Using Stillinger-Weber in LAMMPS, we calculate the shear modulus of 12 crystals that contain sulfur one by one until a value of 21.3 GPa, within 0.6 GPa, turns up. Earlier calculations give the following values of volume per atom for the candidates:

<table>
<tr><th>candidate</th><th>structure</th><th>volume per atom (Å³)</th></tr>
<tr><td>Hg4SeS3</td><td>P3m1</td><td>25.8</td></tr>
<tr><td>Zn4CdTe2S3</td><td>R3m</td><td>24.2</td></tr>
<tr><td>CdHg3TeS3</td><td>P3m1</td><td>26.9</td></tr>
<tr><td>Hg6SeS5</td><td>P-4m2</td><td>25.6</td></tr>
<tr><td>Zn7Se2S5</td><td>I-4m2</td><td>20.7</td></tr>
<tr><td>CdHgS2</td><td>P-4m2</td><td>25.0</td></tr>
<tr><td>CdHg2Se2S</td><td>Cmc2_1</td><td>27.0</td></tr>
<tr><td>ZnCdSeS</td><td>Pmm2</td><td>23.7</td></tr>
<tr><td>Hg5SeS4</td><td>Cm</td><td>25.7</td></tr>
<tr><td>Zn3HgTe3S</td><td>Pmm2</td><td>27.3</td></tr>
<tr><td>Zn6TeSe3S2</td><td>Cm</td><td>22.8</td></tr>
<tr><td>Zn3Cd3TeSe3S2</td><td>Cm</td><td>25.0</td></tr>
</table>

Among crystals that contain sulfur, a larger volume per atom has mostly gone with a lower shear modulus in earlier results, and this guides which candidate we try.

Candidate one: Zn7Se2S5. Result: 28.2 GPa. The value is above the target. A larger volume per atom is therefore sought, and Zn6TeSe3S2 (22.8 Å³) is calculated next, giving 32.7 GPa. This step, to Zn6TeSe3S2, went against the expected trend and away from the target. So the volume per atom is only part of the picture, and the search continues. Since the value is too high, CdHg3TeS3 is calculated next, its volume per atom (26.9 Å³) being larger. The result is 22.2 GPa. The linear estimate from the last two results points to a volume per atom near 27.3 Å³. The nearest remaining crystal is Zn3HgTe3S (27.3 Å³), which gives 21.2 GPa. The value is within the tolerance, so the search ends with this crystal after four runs.